The question here is which of 11 point defects in crystals that contain germanium has a maximum gap near the Fermi level of 2.953 eV, within 0.100 eV. The maximum gap near the Fermi level is calculated for one candidate at a time with PBEsol in Quantum ESPRESSO.

The table below lists the distance to the site's neighbours of each candidate, taken from earlier calculations.

```
candidate,crystal structure,defect,mean distance to neighbours (Å)
Si3GeO8,Cmmm,16.7% Sb,2.04
GeO2,Pbcn,"Si-doped, cell of 24 atoms",1.81
Si2Ge3SnN8,Imm2,"Bi-doped, cell of 28 atoms",2.25
Cu2GeO4,I4_1/amd,"Sb-doped, cell of 28 atoms",2.20
MgGa2GeN4,Pmm2,"Bi-doped, +2% biaxial strain in the (001) plane, cell of 32 atoms",2.21
Mg2TiGeO6,R3,"Cu-doped, cell of 40 atoms",2.10
Hf3Ge3N8,R3,"C-doped, cell of 28 atoms",2.02
Ge3Sb2O9,–,"Si-doped, sheet, cell of 28 atoms",1.63
TiGeO4,Cmmm,12.5% In,2.10
Si3Ge,Cmcm,4.17% P,2.37
Zr3Ge3N8,R-3m,8.33% Nb,1.96
```

The choice of the next candidate draws on earlier results for point defects in crystals that contain germanium: there, a larger distance to the site's neighbours mostly accompanies a smaller maximum gap near the Fermi level. For Bi-doped Si2Ge3SnN8, the first candidate, the maximum gap near the Fermi level comes out as 0.549 eV. The result is too low, so the next candidate should have a smaller distance to the site's neighbours: Si-doped GeO2, at 1.81 Å, which gives 2.264 eV. Linear estimation from the last two results gives a distance to the site's neighbours of about 1.63 Å. Of the remaining crystals, Si-doped Ge3Sb2O9, at 1.63 Å, lies nearest, and it yields 4.088 eV. After three runs, the search ends without a match. Going by the results so far and the rule that guided the search, the wanted crystal should have a distance to the site's neighbours between 1.63 Å and 1.81 Å, yet none of the untried candidates falls in that range. The closest result was that of Si-doped GeO2, with 2.264 eV.